I used PBE in SIESTA 5.4.2 to find which of 8 crystals of space group P4/m reaches a formation energy of −2.6282 eV/atom. The tolerance was 0.1000 eV/atom, and each run covered one candidate.

Here is the volume per atom of each candidate, taken from earlier calculations.

```
candidate,volume per atom (Å³)
Li2TaNbO6,11.5
Tl2SnPbI6,46.5
Sr4Zr3HfO12,14.1
Ag2SnPbI6,43.6
Sr4ZrHf3O12,14.0
Li2SnPbI6,44.8
Na2SnPbI6,45.6
Li5LaSi4,17.7
```

I went by a trend seen in earlier results for crystals of space group P4/m. Those with a larger volume per atom mostly have a higher formation energy.

I started with Li5LaSi4, which gives −0.1371 eV/atom. The result is above the target. I moved to a crystal with a smaller volume per atom, Li2TaNbO6 with 11.5 Å³. It comes out at −2.6861 eV/atom. This is the one. The search among the crystals stops here.